We want the biaxial strain in the (0001) plane at which HfSeS (P3m1) has a strain normal to the plane of 1.0 %, within 0.1 %. To find it, runs are made with PBE+D3(BJ) in the unnamed plane-wave code. Calculations can be run only at the following settings: -3, -1.5, +1.5 and +3 %.

Starting at +1.5 %, we obtain -0.6 %. The current value is too low. It is known that a crystal that is stretched in a plane usually gets thinner across it, so the appropriate next step is -3 %, for which the value is 1.0 %. The value lies inside the tolerance, so the search finishes with two runs.